Among 10 crystals that contain chlorine, we seek one with a minimum direct gap of 2.591 eV, allowing a deviation of 0.200 eV. Each candidate is calculated separately with GLLB-SC, using GPAW. The calculations start from crystal structures that had previously been relaxed with PBE+D3(BJ).

Each candidate's mean atomic mass was already known, and these values are collected below.

```json
[
  {"candidate": "GaTeCl", "structure": "Pnnm", "mean atomic mass (u)": 78},
  {"candidate": "Sc2Te2ICl", "structure": "P3m1", "mean atomic mass (u)": 85},
  {"candidate": "ZnCd2Cl6", "structure": "C2/m", "mean atomic mass (u)": 56},
  {"candidate": "ZrTiCl8", "structure": "P2", "mean atomic mass (u)": 42},
  {"candidate": "MgCl2", "structure": "R-3m", "mean atomic mass (u)": 32},
  {"candidate": "Cd2BrCl3", "structure": "P3m1", "mean atomic mass (u)": 69},
  {"candidate": "InCuCl4", "structure": "P2/m", "mean atomic mass (u)": 53},
  {"candidate": "HfCl4", "structure": "P2/c", "mean atomic mass (u)": 64},
  {"candidate": "Zn2BrCl3", "structure": "P3m1", "mean atomic mass (u)": 53},
  {"candidate": "Bi2Te2ICl", "structure": "P3m1", "mean atomic mass (u)": 139}
]
```

For crystals that contain chlorine, earlier results show that the mean atomic mass and the minimum direct gap mostly move in opposite directions, with a higher mean atomic mass usually meaning a smaller minimum direct gap. This pattern guided which candidates were tried. The search starts with HfCl4, whose minimum direct gap comes out at 6.301 eV. That result is too high, so the next candidate is a crystal with a higher mean atomic mass: Bi2Te2ICl, whose mean atomic mass is 139 u. It gives 1.850 eV. The value falls short, so Sc2Te2ICl is calculated next, as its mean atomic mass of 85 u is lower. This gives 2.462 eV. With 2.462 eV, Sc2Te2ICl meets the target of 2.591 eV after three runs.